# Density of Pt (fcc) as a function of share of Pt replaced by Au

The share of Pt replaced by Au at which the density of Pt (fcc) comes to 18.23 g/cm³, within 0.10 g/cm³, is sought. Calculations were performed with PBE in ABINIT. No settings other than 0, 25, 50, 75 and 100 % were considered in the calculations.

A first run is made at 75 %. It gives 18.86 g/cm³. The value is too high. Since one run does not show which way to go, a second run is made at 25 %. It gives 20.11 g/cm³. Since the last step was in the wrong direction, the next run is made at 100 %, on the opposite side. It yields 18.19 g/cm³. The deviation from the target is within the tolerance. The search was therefore closed.